We want the biaxial strain in the (001) plane at which SrTiO3 (cubic perovskite) has a mean nearest-neighbour distance of 2.078 Å. A deviation of up to 0.004 Å is acceptable. The calculations use MACE-MPA-0 in MACE 0.3.16. The calculations are limited to the settings -4.5, -3, -1.5 and 0 %.

The first run is at 0 %. It gives 2.135 Å. The value so far is too high. We know that stretching a crystal usually moves its atoms apart. This tells us which side to search. The next setting is -3 %, and it gives 2.091 Å. A straight line through the last two runs reaches the target at about -3.9 %. The nearest available setting is -4.5 %. It gives 2.070 Å. The settings -4.5 % and -3 % are neighbours. The target 2.078 Å lies between their results. Neither result is within the tolerance, however. The closer of the two is -4.5 %, with 2.070 Å. A straight line between the two results reaches the target at about -3.9 %.